The task is to find, among 11 crystals that contain gold, one with a shear modulus of 54.0 GPa, within 2.0 GPa. Candidates are calculated one by one with PET-OMat-S in UPET 0.3.1. Each candidate has a known volume per atom from earlier work. The values are these:

```
candidate           volume per atom (Å³)
CoNi3Au2Sn2 (Fmmm)                 14.79
VAu4O4 (I-42m)                     15.81
GaAuO2 (R-3m)                      12.53
In2CoAuSn6 (C2)                    24.36
GaCoAgAu (P4mm)                    15.25
InAu2BiSb2 (R3m)                   27.25
Zn6Ni5Au (Pmmm)                    12.71
Al4AgAu (Cccm)                     17.78
AgAu2Sb (P-6m2)                    22.33
ZnAu3 (Cu3Au type)                 17.18
Al4AgAu2Pt (P2_1)                  17.15
```

The choice rests on earlier results for crystals that contain gold. In these, the shear modulus mostly falls as the volume per atom rises.

First candidate: AgAu2Sb, giving 10.8 GPa. The result is below the target. So the next pick is GaAuO2, with a smaller volume per atom of 12.53 Å³. It gives 55.1 GPa. This is the crystal that was sought.